For W2S3O3 (Cmm2), runs with rev-vdW-DF2 in VASP 6.6.1 were used to locate the pressure that gives a lattice parameter c of 4.8484 Å ± 0.0500 Å. Calculations are available only at the following settings: 0, 1, 2 and 4 GPa.

Starting at 0 GPa, the value obtained is 5.7816 Å. As pressure usually shortens the lattice parameters, and the value obtained so far was too high, the search continued with 2 GPa. The result was 4.8669 Å. As the result falls within the tolerance, the search is complete.